The aim was to find which of 10 crystals of space group C2/m had a longitudinal speed of sound of 5.2 km/s, within 0.1 km/s. The longitudinal speed of sound was calculated with MACE-MPA-0 in MACE for one candidate at a time. For all candidates, the mean atomic mass was available beforehand. The values are listed below.

| candidate | mean atomic mass (u) |
|---|---|
| Ni12Pd2Pt | 74.15 |
| Fe3NiAg2Pt6 | 134.37 |
| Ti5NbN6 | 34.69 |
| NbAlO4 | 30.65 |
| Hf2Ti2VN5 | 57.37 |
| La2AlFeO6 | 45.66 |
| CoRu | 80.00 |
| Hf3WO8 | 70.61 |
| Mg8ZnCdO10 | 26.61 |
| Pt2W3Si4 | 117.11 |

The choice of candidates was guided by earlier results for crystals of space group C2/m, in which the longitudinal speed of sound was mostly lower where the mean atomic mass was higher.

La2AlFeO6 was calculated first, and its longitudinal speed of sound was found to be 6.3 km/s. As the value exceeded the target, the next candidate was Ni12Pd2Pt, whose mean atomic mass was higher at 74.15 u. The result was 5.6 km/s. A straight line through the last two results put the target at a mean atomic mass of about 90.43 u. Of the candidates left, CoRu came nearest, at 80.00 u, and it gave 6.3 km/s. Contrary to the rule of thumb, the calculation for CoRu led away from the target. The mean atomic mass was therefore not a complete guide. To lower the result, a candidate with a higher mean atomic mass was selected, namely Pt2W3Si4 (117.11 u). It gave 5.2 km/s. This result identified the crystal that had been sought, after four runs.